The task is to find which of 13 crystals of four elements has a maximum zone-centre phonon frequency without LO shift of 246 cm⁻¹, within 10 cm⁻¹. We calculate the maximum zone-centre phonon frequency without LO shift for one candidate at a time with PET-OMat-S in UPET.

Here are the mean nearest-neighbour distances of the candidates, all from earlier calculations.

```
candidate    structure  mean nearest-neighbour distance (Å)
Ba2NaLiBi2       P-62m                               3.3561
Cu3AgAs4S4          Pm                               2.3079
NaVP2S7             C2                               2.1672
TiV3Al2C2         P3m1                               2.2122
NiPtSiGe          Pmm2                               2.3771
Al4Co2NiIr      P4/mmm                               2.5090
TiWSN            P-6m2                               2.2321
La2VMnO6           R-3                               2.0685
Ga2In4As3P3         Cm                               2.4891
Ta3Al2W3C4       P-3m1                               2.2686
K2HfMoO6        P4/mmm                               2.1421
TiTa2AlCo8        P3m1                               2.4578
SrTiBePb2       P4/nmm                               2.8605
```

The choice is guided by what earlier results show for crystals of four elements: where the mean nearest-neighbour distance is larger, the maximum zone-centre phonon frequency without LO shift is mostly lower.

We start with NaVP2S7, which gives 565 cm⁻¹. The value is above the target, so we go to a larger mean nearest-neighbour distance. Al4Co2NiIr, with 2.5090 Å, gives 420 cm⁻¹. A straight line through the last two results puts the target at a mean nearest-neighbour distance of about 2.9192 Å. Among the remaining candidates, SrTiBePb2 comes nearest (2.8605 Å), and it gives 379 cm⁻¹. To bring the result down, we choose Ba2NaLiBi2, whose mean nearest-neighbour distance of 3.3561 Å is larger. Its result is 249 cm⁻¹. That matches the target within the tolerance, and the search ends with this crystal.